To find the pressure that brings the lattice parameter c of GeSnS2 (Pmn2_1) to 4.22 Å (within 0.02 Å), I ran a series of rVV10 calculations with VASP. You can't pick an arbitrary value here. Runs are possible only at 0, 2, 4 and 8 GPa.

The run at 0 GPa is the starting point, and it yields 4.44 Å. The value so far is too high. Since pressure usually shortens the lattice parameters, the next setting to try is 4 GPa, and that gives 4.21 Å. The result is within the tolerance around the target, which ends the search after two runs.